At which strain along [100] under uniaxial stress does the mean nearest-neighbour distance of BaSrZr2O6 (Pmm2) reach 2.237 Å, within 0.002 Å? Calculations with PET-OMat-S in UPET answer this. We can compute the crystal only at -3, -2, -1 and 0 %.

Starting at 0 %, we get 2.244 Å. The current value is too high. It is known that stretching a crystal usually moves its atoms apart, so the search shifts to −2 % and finds 2.224 Å. Fitting a straight line to the last two runs, we expect the target at about −0.7 %. The run at −1 %, the nearest setting, returns 2.237 Å. This result lies close enough to the target of 2.237 Å, and the search ends after three runs.